Using SevenNet-0+D3(BJ) in SevenNet 0.13.0, I search for the strain along [1-100] under uniaxial stress that gives Zn3CdSe2S2 (P3m1) a mean nearest-neighbour distance of 2.4126 Å, with a tolerance of 0.0005 Å. The available settings are -2.4, -1.2, 0, +1.2 and +2.4 %. I cannot run the calculation at any other value.

Starting at 0 %, I get 2.4098 Å.

At this point the result was too low. It is known that stretching a crystal usually moves its atoms apart, so the next run used +1.2 % and gave 2.4110 Å.

The straight line through the last two results crosses the target at about +2.8 %. At the nearest setting, +2.4 %, I get 2.4123 Å.

At +2.4 %, the result is 2.4123 Å, which meets the target. The search took three runs.